The task is to find, among 13 crystals of four elements, one with a band gap of 2.23 eV, give or take 0.20 eV. Each candidate is calculated in turn with HSE06 in VASP. These calculations start from structures relaxed with PBEsol.

We already know the mean atomic mass of all candidates. Here it is:

| candidate | structure | mean atomic mass (u) |
|---|---|---|
| AlIn2Sb2P | Cm | 89 |
| MgHgAsBr | R3m | 95 |
| TiSnPb2O6 | Imm2 | 68 |
| Ag5PS4Cl2 | Amm2 | 64 |
| In6SbAs2P3 | P31m | 88 |
| Fe2Cu2Te3S | C2 | 82 |
| Ba2CuBrO2 | R-3m | 75 |
| Ba2CaPbO | P4/mmm | 108 |
| Sr2TaGaO6 | P4/mbm | 52 |
| ZrTiPb2O6 | I4/m | 65 |
| MgCdHg2Te4 | Pc | 131 |
| MgZnSeS | P3m1 | 50 |
| RbHfCu3Se4 | P-43m | 86 |

Among crystals of four elements, a higher mean atomic mass usually goes with a smaller band gap. The search uses this as a guide. The first calculation is for In6SbAs2P3. It yields 0.62 eV. The result is too low. The next pick is Ag5PS4Cl2, with a lower mean atomic mass of 64 u. It returns 2.71 eV. The last two results define a straight line. It reaches the target at a mean atomic mass of roughly 70 u. TiSnPb2O6, at 68 u, is the nearest candidate left, and it gives 4.16 eV. With TiSnPb2O6, the value went the wrong way. The mean atomic mass clearly does not tell the whole story. We continue. As the result lies above the target, RbHfCu3Se4 is chosen next for its higher mean atomic mass of 86 u. It yields 2.33 eV. That makes this crystal the answer. It took four runs to find it.